### Setting the strain along [110] under uniaxial stress to hit a target transverse strain for NaAu2 (cubic Laves)

The transverse strain of NaAu2 (cubic Laves) should come to -0.5 %, within 0.1 %. I searched for the strain along [110] under uniaxial stress that does this, using PBE in VASP 6.6.1. Keep in mind that the settings are limited to -1.5, -0.75, +0.75 and +1.5 %.

The first run, at -0.75 %, gave 0.2 %. We are too high at this point. It is known that a crystal that is stretched in one direction usually shrinks across it. That points to +0.75 %, which gives -0.2 %. A straight line through the two latest results hits the target near +1.87 %. The nearest setting is +1.5 %, and there the result was -0.5 %. This lies within the tolerance of the target. The search took three runs.